Problem: determine the strain along [001] under uniaxial stress that gives Sn (diamond) a volume per atom of 34.37 Å³ ± 0.01 Å³. Method: GFN1-xTB, as run in tblite. For this question, the available settings are -1.6, -0.8, 0, +0.8 and +1.6 % only.

At 0 %, the starting point, the result is 34.44 Å³.

So far the value is too high. It is known that stretching a crystal usually gives it more volume. The search therefore moves to -0.8 %, with the result 34.37 Å³. This is within the tolerance, so the search ends.